Here the biaxial strain in the (0001) plane is varied until the volume per atom of Nb5N6 (P6_3/mcm) comes to 11.687 Å³, allowing 0.040 Å³ either way. Each run is a MACE-MPA-0 calculation in MACE. Only the following settings can be run: -3, -1.5, 0, +1.5 and +3 %.

At 0 % the result is 11.306 Å³.

So far the result is too low, and because stretching a crystal usually gives it more volume, the search moves to +1.5 %. That run gives 11.502 Å³.

A linear estimate based on the last two runs suggests +2.9 %. The closest setting is +3 %, and the calculation there gives 11.703 Å³.

That counts as a match for the target, and the search is finished after three runs.